Searching crystals of space group R3m that contain phosphorus for a target band gap

Which of 11 crystals of space group R3m that contain phosphorus has a band gap of 1.640 eV, within 0.070 eV? Candidates are calculated one at a time with r2SCAN+D3(BJ) using VASP. The input structures had been relaxed with PBEsol. Each candidate has a known mean atomic mass. These values are listed here.

```
candidate	mean atomic mass (u)
Al5As4P	46.6
Al5As3P2	42.2
AlGaSbP	62.4
In2SbP	95.6
Ga5As4P	67.9
GaInAsP	72.6
Ga2SbP	73.0
In2AsP	83.9
Al2SbP	51.7
AlIn4P5	64.1
GaSbAsP	74.3
```

Candidates are chosen with one trend in mind. In earlier results for crystals of space group R3m that contain phosphorus, those with a higher mean atomic mass mostly show a smaller band gap.

Candidate one is In2AsP. Its calculated band gap is 0.564 eV. The value falls short of the target. The search moves to a lower mean atomic mass. AlGaSbP has 62.4 u and gives 0.000 eV. AlGaSbP did not follow the tendency. Its result is further from the target. The mean atomic mass is not the whole story, and the search goes on. To raise the result, Al5As3P2 is tried, with a lower mean atomic mass of 42.2 u. It gives 1.642 eV. The search is complete after three runs. This crystal meets the target.